## Finding the thickness of a film with (110) faces that gives CdS (zinc blende) a chosen electron affinity

The goal is the thickness of a film with (110) faces at which CdS (zinc blende) has an electron affinity of 3.720 eV, to within 0.030 eV. Each run uses HSE06@PBE in GPAW. Before these calculations, each structure was relaxed with PBE. Only 4.2, 6.3, 8.4 and 10.5 Å are open to calculation.

At 10.5 Å, the result is 4.265 eV. The value from the first run is too high. That run used an extreme setting, so every remaining setting lies on one side. We try 6.3 Å next and get 3.975 eV. The value is still short of the target, though moving the right way. The next run, at 4.2 Å, gives 3.710 eV. The target is 3.720 eV, and this result lies within the tolerance. We stop here.